Which of 11 crystals of space group P4/mmm that contain oxygen has an elastic constant C11 of 355.9 GPa, within 9.0 GPa? The elastic constant C11 is calculated for one candidate at a time, with MACE-MPA-0 in MACE.

Earlier calculations give the formation energy of each candidate. The table lists them.

```
candidate  formation energy (eV/atom)
ZrHfPb2O6                      -2.621
K2TaSbO6                       -2.238
Li2ZnSeO                       -1.347
SrSn2PbO6                      -1.924
LaYGa2O6                       -2.685
HfRu2PbO6                      -1.276
KLaSn2O6                       -2.270
ScPb2AsO6                      -1.796
HfTiGe2O6                      -2.187
K3Ta2NbO9                      -2.741
Li6BrClO2                      -1.840
```

Earlier results for crystals of space group P4/mmm that contain oxygen help here. In these, the elastic constant C11 is mostly lower when the formation energy is higher.

K2TaSbO6 is calculated first. Its elastic constant C11 is 334.8 GPa.

The result is below the target. We pick a crystal with a lower formation energy. This is KLaSn2O6, at -2.270 eV/atom. It gives 268.7 GPa.

The rule of thumb did not hold for KLaSn2O6. Its result moved away from the target. The formation energy is not all that counts. The search goes on. Since the result is too low, we choose a crystal with a lower formation energy. This is K3Ta2NbO9, at -2.741 eV/atom. Its result is 362.1 GPa.

This crystal fits. The search stops here.